Search for a target effective hole mass among crystals of space group P2/m

The question is which of 10 crystals of space group P2/m has an effective hole mass within 0.06 mₑ of 0.40 mₑ. PBE calculations in SIESTA are done for one candidate at a time.

Values of the band gap from earlier calculations are available for the candidates and are summarised below.

| candidate | band gap (eV) |
|---|---|
| MgZnPb6Se8 | 0.373 |
| La4SeSO4 | 2.702 |
| Zn4SiSnO8 | 1.650 |
| NaCrTeS4 | 0.543 |
| LaLuF6 | 6.355 |
| Sr4ZrHfO8 | 3.489 |
| ZrHf3O8 | 3.611 |
| LuYF6 | 7.153 |
| Sc5InN6 | 0.513 |
| Sc7InN8 | 0.382 |

Earlier results for crystals of space group P2/m show that those with a larger band gap mostly have a larger effective hole mass. This was used to guide the choice. The first calculation is for NaCrTeS4 and gives 1.53 mₑ. The value exceeds the target. Next is MgZnPb6Se8, whose band gap is smaller, at 0.373 eV. The result is 0.15 mₑ. The value is under the target. Next is Sc5InN6, whose band gap is larger, at 0.513 eV. The result is 0.43 mₑ. This is the crystal being searched for, and the search ends after three runs.